Which of 10 crystals of space group Pmmm has a density of states near the Fermi level of 0.589 states/eV per atom, within 0.005 states/eV per atom? To answer this, we calculate the density of states near the Fermi level of one candidate after another with PBEsol in GPAW. It should be mentioned that the crystal structures had been relaxed with r2SCAN before these values were calculated. The table below gives the mean atomic mass of every candidate, which is known beforehand.

| candidate | mean atomic mass (u) |
|---|---|
| ZrTa3C4 | 85 |
| ZrTi2VSi4 | 44 |
| Ti2TaVSi4 | 55 |
| AlCuRuW | 94 |
| TiVSi2 | 39 |
| Ti2VMoSi4 | 44 |
| Ti2NbVSi4 | 44 |
| Ta3As5 | 115 |
| Ta3Al5 | 85 |
| Ti2VWSi4 | 55 |

For crystals of space group Pmmm, earlier results indicate that the density of states near the Fermi level is mostly lower where the mean atomic mass is higher. The choice of candidate is guided accordingly.

The search starts at AlCuRuW, whose calculated density of states near the Fermi level is 0.479 states/eV per atom. The value lies below the target, which points to a crystal with a lower mean atomic mass. For Ti2TaVSi4, with 55 u, the result is 0.538 states/eV per atom. Too low a value calls for a lower mean atomic mass. The next candidate is ZrTi2VSi4, at 44 u, and it yields 0.586 states/eV per atom. This crystal is therefore the one sought, and the search ends here.